This section describes a search: at which pressure does the density of SiGeO4 (P-3m1) come to 2.451 g/cm³, within 0.006 g/cm³? The calculations were done with rigid-ion Morse, using LAMMPS 22 Jul 2025. For this question the available settings are 0, 2, 4 and 6 GPa. Intermediate values cannot be run.

At 0 GPa, the first calculation gives 2.412 g/cm³. The result so far is too low, and pressure raises the density. On that basis the search continues with 4 GPa, which returns 2.487 g/cm³. From the last two runs, a linear estimate gives about 2.1 GPa. At 2 GPa, the nearest available setting, the result is 2.450 g/cm³. The result lies within the tolerance, which completes the search after three runs.